### In2PN (P3m1): finding the right pressure for a target mean nearest-neighbour distance

Take In2PN (P3m1). Which pressure gives it a mean nearest-neighbour distance of 2.2597 Å, to within 0.0010 Å? We'll find out by running PBEsol in VASP 6.6.1. Runs are possible at 0, 1, 2 and 3 GPa. That's the full list.

The first run is at 2 GPa, and it gives 2.2529 Å.

Right now we are too low. Here is the physics: pressure usually brings the atoms closer together. That points to 0 GPa. The result is 2.2668 Å.

Put a straight line through those two points. The target sits at roughly 1.0 GPa. We run 1 GPa, the nearest setting, and get 2.2597 Å.

That is inside the tolerance. We end the search after three runs.